# Searching crystals of space group I4/mmm that contain oxygen for a target maximum instantaneous d-shell moment

Task: among 13 crystals of space group I4/mmm that contain oxygen, find one whose maximum instantaneous d-shell moment is 1.752 μB, within 0.100 μB. Candidates are computed one after another. We use PBEsol+DMFT in w2dynamics. The structures used here come from a relaxation with r2SCAN. The DMFT results are for the paramagnetic state at 600 K.

The maximum lasting d-shell moment of every candidate is known from earlier calculations. It is shown below.

```
candidate      max. lasting moment of a d shell (μB)
Ba3NiO4                                         1.80
Ba2Fe2Se2Cl2O                                   3.85
Sr2RuO4                                         0.84
La4Ni3O8                                        0.48
Ba2MoO4                                         1.02
Ba2Fe2H2Se2O                                    3.82
La2MoO2                                         4.51
Ca3V2O7                                         0.39
Ca2VO4                                          0.63
Ca2NbO4                                         0.34
Ba3PdO4                                         0.03
PdPb3O4                                         0.02
NbPb2O4                                         0.16
```

Among crystals of space group I4/mmm that contain oxygen, a larger maximum lasting d-shell moment mostly goes with a larger maximum instantaneous d-shell moment. Earlier results show this. We use it to pick the next candidate.

First candidate: Ca3V2O7, with a maximum instantaneous d-shell moment of 1.569 μB. The value falls short of the target. We pick a larger maximum lasting d-shell moment. Ca2VO4 has 0.63 μB and yields 1.572 μB. The value is too low. We choose Sr2RuO4, whose maximum lasting d-shell moment is larger, at 0.84 μB. It returns 1.735 μB. This matches the target of 1.752 μB. The crystal sought is found after three runs.